The question is which of 15 crystals that contain phosphorus reaches an estimated Vickers hardness of 4.0 GPa within 0.6 GPa. Calculations with PBEsol in the unnamed code address one candidate at a time.

The table below lists the bulk modulus of every candidate, taken from earlier calculations.

| candidate | bulk modulus (GPa) |
|---|---|
| Al3InSbAsP2 (Pmm2) | 68.7 |
| B7Sb2As2P3 (R3m) | 136.9 |
| GaIn5P6 (P31m) | 69.2 |
| Al3Ga3As4P2 (P1) | 75.8 |
| Al5InSbAs4P (Cm) | 67.5 |
| AlB5As2P4 (Cm) | 137.6 |
| AlGaSbP (Pmm2) | 66.1 |
| Al3Ga2InP6 (P31m) | 82.8 |
| In6SbP5 (P3m1) | 60.6 |
| AlInP2 (R3m) | 75.8 |
| B6PN5 (P31m) | 319.4 |
| Ga7Sb2As2P3 (R3m) | 67.4 |
| Ga2In3As3P2 (R3m) | 63.6 |
| In5SbAsP3 (R3m) | 57.7 |
| AlGa3Sb3P (R3m) | 58.0 |

For crystals that contain phosphorus, earlier results indicate that bulk moduli and estimated Vickers hardnesses mostly rise together. Candidates are chosen accordingly. The first candidate is Al3Ga3As4P2, with an estimated Vickers hardness of 6.6 GPa. Too high. Next is AlGa3Sb3P, with the lower bulk modulus of 58.0 GPa, giving 5.0 GPa. A candidate with a lower bulk modulus should bring the value down. The next one is In5SbAsP3, whose bulk modulus is 57.7 GPa, and it gives 4.0 GPa. This crystal satisfies the search for 4.0 GPa. Total: three runs.